The aim was to identify the biaxial strain in the (0001) plane at which Ru (hcp) has a volume per atom of 13.140 Å³, within 0.020 Å³. To this end, PBEsol calculations were carried out with GPAW. Only the settings -1, -0.5, 0, +0.5 and +1 % could be sampled in the calculations.

The first calculation, performed at +0.5 %, yielded 13.390 Å³. The value obtained so far was too high. Since stretching a crystal usually gives it more volume, the search moved to -0.5 %, which gave 13.199 Å³.

A straight line through the last two runs reaches the target at about -0.81 %. The nearest available setting, -1 %, gave 13.101 Å³. The target of 13.140 Å³ falls between the results obtained with -1 % and -0.5 %, which are neighbouring settings, yet neither result lies within the tolerance. The nearer value, 13.101 Å³, corresponds to -1 %. An estimate of approximately -0.80 % is obtained by linear interpolation.